Target: an ionisation energy of 6.091 eV, within 0.030 eV, among 8 sheets that contain sulfur. Each candidate is calculated in turn with HSE06+D3(BJ) in VASP. The calculations use structures relaxed with PBE+D3(BJ). The table lists the band gap of the candidates, taken from earlier calculations.

```json
[
  {"candidate": "Bi2Se2S", "form": "parallel, Se over Se", "band gap (eV)": 1.2},
  {"candidate": "GaS", "form": "single layer", "band gap (eV)": 3.4},
  {"candidate": "SnS2", "form": "parallel, S over Sn", "band gap (eV)": 2.2},
  {"candidate": "Al2SeS", "form": "single layer", "band gap (eV)": 2.9},
  {"candidate": "Bi2S3", "form": "parallel, S over a deeper S", "band gap (eV)": 1.3},
  {"candidate": "BiSbS3", "form": "2 layers", "band gap (eV)": 1.1},
  {"candidate": "SnSeS", "form": "2 layers", "band gap (eV)": 1.5},
  {"candidate": "Sb4Se3S3", "form": "2 layers", "band gap (eV)": 1.5}
]
```

For sheets that contain sulfur, earlier results show band gaps and ionisation energies rising together in most cases, and the choice of candidates follows this.

First, GaS is calculated: 6.861 eV. The value is above the target. A candidate with a smaller band gap, SnS2 at 2.2 eV, gives 7.319 eV. The result for SnS2 moved away from the target, against the rule of thumb, so the band gap does not decide alone. The search continues. Since the value exceeds the target, BiSbS3 follows, with a smaller band gap (1.1 eV) and a result of 6.066 eV. With the target of 6.091 eV met within tolerance, this crystal ends the search. In total, three runs were made.